**The substitution energy across tantalum-doped crystals and the search for a target value**

We have 11 tantalum-doped crystals. We want one with a substitution energy of 0.662 eV, give or take 0.070 eV. Each candidate is calculated in turn with PBEsol in GPAW.

The following table lists the change in volume per atom of the candidates. All values come from earlier calculations.

```
candidate  crystal structure                      defect  change in volume (%)
TiMo               CsCl type  Ta-doped, cell of 32 atoms                  0.70
Zr3HfS8                   Pm  Ta-doped, cell of 24 atoms                 -1.81
HfNbC2                P4/mmm  Ta-doped, cell of 32 atoms                 -0.73
ZrTi3O8                 C222  Ta-doped, cell of 36 atoms                  1.20
Zr3Hf               P6_3/mmc  Ta-doped, cell of 24 atoms                 -0.84
Nb3Pt                  Pm-3n  Ta-doped, cell of 32 atoms                  0.02
MoSiGe                  I4mm  Ta-doped, cell of 27 atoms                  0.91
ZrCu4Ag                F-43m  Ta-doped, cell of 24 atoms                 -1.16
ZrHf                 WC type  Ta-doped, cell of 36 atoms                 -0.59
Ca3VAs2C               P-6m2  Ta-doped, cell of 28 atoms                  0.57
YNbB4                   Pmmm  Ta-doped, cell of 24 atoms                 -0.12
```

Earlier results for tantalum-doped crystals show a trend. Those with a larger change in volume per atom mostly have a lower substitution energy. We use this to guide the choice.

We start with Ta-doped HfNbC2. The result is 0.532 eV. The result is too low. Ta-doped ZrCu4Ag has a smaller change in volume per atom, namely -1.16 %. It comes out at 1.612 eV. The linear estimate from the last two results is a change in volume per atom of about -0.78 %. Among the remaining candidates, Ta-doped Zr3Hf is nearest, with -0.84 %. The result is 0.686 eV. This crystal is the one sought. The search took three runs.